The question is which of 12 crystals of space group P-6m2 that contain scandium reaches a bulk modulus of 38.9 GPa, within 5.0 GPa. We answer it by calculating one candidate after the other with MACE-MPA-0 in MACE 0.3.16.

We start from values of mean nearest-neighbour distance that were already calculated for every candidate:

```
candidate   mean nearest-neighbour distance (Å)
Sc5GaN6                                  2.1333
Sc2Zr2GaIn                               2.9139
Sc2Se2S                                  2.6326
Lu2ScGaS6                                2.5083
Sc5InN6                                  2.1582
ScZrAg6                                  2.9612
CaMg4Sc                                  3.1105
Lu2ScAlO6                                2.0096
Sc3AlN4                                  2.1006
Sc3Mn3Sn2                                2.8437
Sc2CuAgO4                                2.0164
Y2ScAlO6                                 2.0268
```

To choose the next candidate, we use a trend seen in earlier results for crystals of space group P-6m2 that contain scandium: where the mean nearest-neighbour distance is larger, the bulk modulus is mostly lower.

The first candidate is Sc2Zr2GaIn, and its bulk modulus comes out as 89.5 GPa.

The value lies above the target. Moving to a larger mean nearest-neighbour distance, we calculate CaMg4Sc, whose mean nearest-neighbour distance is 3.1105 Å, and get 35.9 GPa.

This crystal meets the requirement, which completes the search.